Matching a target lattice parameter a in NaInS2 (R-3m) by varying the share of S replaced by Se

The share of S replaced by Se is sought at which the lattice parameter a of NaInS2 (R-3m) reaches 6.582 Å, within 0.010 Å. This is answered by calculations with LDA in GPAW. Available settings: 0, 25, 75 and 100 %. No other settings can be run.

First, 0 % is tried. It gives 6.507 Å.

Too low a value was returned by the first run. That run had been made at an extreme setting. For this reason the remaining candidates all lie on one side, and 25 % is taken next. The result is 6.580 Å. This is within the tolerance, and the search ends.